**Selecting among crystals that contain cobalt by their Debye temperature**

Which of 15 crystals that contain cobalt has a Debye temperature of 264.58 K, within 10.00 K? The Debye temperature was calculated for one candidate at a time with SevenNet-l3i5 in SevenNet 0.13.0.

Values of the volume per atom from earlier calculations are available for all candidates and are shown in the table.

| candidate | structure | volume per atom (Å³) |
|---|---|---|
| Co2NiSn2S2 | C2/m | 16.045 |
| TiCoRuSi6 | Imm2 | 14.588 |
| FeCoB2 | Amm2 | 7.871 |
| CoNiPt2Ge4 | Pm | 15.077 |
| CoNiCuGe2 | Pm | 13.001 |
| AlCo2 | P-3m1 | 11.508 |
| Co2NiIrSi8 | R3m | 13.560 |
| Mn5CoPt2 | I4/mmm | 12.467 |
| TiAlCo2 | P4/mmm | 12.462 |
| CoAg4PdSn2 | Pm | 17.675 |
| Co2NiAg | I4/mmm | 12.672 |
| TaVCo6 | P-6m2 | 11.498 |
| FeCoB2 | P2_1/m | 7.885 |
| CoPdSO | R3m | 13.244 |
| Al2CoNi | Cm | 12.160 |

The selection is guided by earlier results for crystals that contain cobalt: in these, a larger volume per atom mostly goes with a lower Debye temperature. Starting with TaVCo6, the result is 378.45 K. To lower the result, a candidate with a larger volume per atom is needed. Co2NiIrSi8, at 13.560 Å³, gives 286.99 K. Linear estimate from the last two points: target at a volume per atom of about 14.065 Å³. Closest remaining candidate: TiCoRuSi6, at 14.588 Å³. Result: 470.72 K. With TiCoRuSi6, the result departed from the target despite the rule of thumb. Other factors besides the volume per atom evidently play a part, and the search goes on. The next candidate is CoAg4PdSn2, selected for its larger volume per atom of 17.675 Å³, since the previous value was too high. Its result is 180.58 K. Linear estimate from the last two results: a volume per atom of about 16.781 Å³. The closest remaining candidate is Co2NiSn2S2, at 16.045 Å³. It gives 269.31 K. The result falls within the tolerance, so this crystal is the one that was looked for, and the search ends after five runs.